At what biaxial strain in the (0001) plane does the in-plane stress of EuAg5 (P6/mmm) reach 0.442 GPa, within 0.100 GPa? We answer this with PBE calculations in VASP. Runs are limited to -1, -0.5, +0.5 and +1 %, and no intermediate settings are available.

We begin at -1 %, which gives -1.080 GPa. Physically, more stretching needs more tensile stress. As the value so far is too low, the next run was made with +0.5 %, which yields 0.476 GPa. This agrees with the target of 0.442 GPa within the tolerance, and the search ends after two runs. Interpolated between the calculated points, 0.442 GPa is reached at about +0.467 %.